# Control of lattice parameter a in FeC5O5 (C2/c) by pressure

We seek the pressure for which the calculated lattice parameter a of FeC5O5 (C2/c) equals 10.73 Å within 0.04 Å. All runs use r2SCAN+D3(BJ) in VASP. For this question, the available settings are 0, 1.5, 3 and 6 GPa only.

The search starts at 1.5 GPa. The result there is 11.16 Å. The current value is too high, and pressure usually shortens the lattice parameters. Accordingly, 6 GPa is chosen next. It gives 10.71 Å. The target is reached within the tolerance after two runs, and the search ends here. If the runs are interpolated, the setting that gives exactly 10.73 Å is about 5.80 GPa.